I want to find which of 11 crystals that contain tungsten has a transverse speed of sound of 3.79 km/s, within 0.06 km/s. I calculate the transverse speed of sound for one candidate at a time with vdW-DF-C09 in SIESTA 5.4.2.

For each candidate I already have the mean atomic mass:

| candidate | structure | mean atomic mass (u) |
|---|---|---|
| WS2O | P4/mmm | 65.99 |
| W2S5O | I4/mmm | 68.00 |
| WO3 | P4/nmm | 57.96 |
| RhW | WC type | 143.38 |
| WMo | CsCl type | 139.90 |
| WO3 | P6/mmm | 57.96 |
| WO3 | Cmcm | 57.96 |
| WSO2 | P4/mmm | 61.97 |
| RuW | WC type | 142.45 |
| WS3 | ReO3 type | 70.00 |
| WO3 | ReO3 type | 57.96 |

For crystals that contain tungsten, earlier results suggest that when the mean atomic mass is higher, the transverse speed of sound is mostly lower. That guides my next pick.

First run: WS2O, with a transverse speed of sound of 3.46 km/s.

The result is below the target, so I picked WO3 (P4/nmm), with a lower mean atomic mass of 57.96 u. Result: 3.81 km/s.

That matches 3.79 km/s within tolerance, so I have my crystal.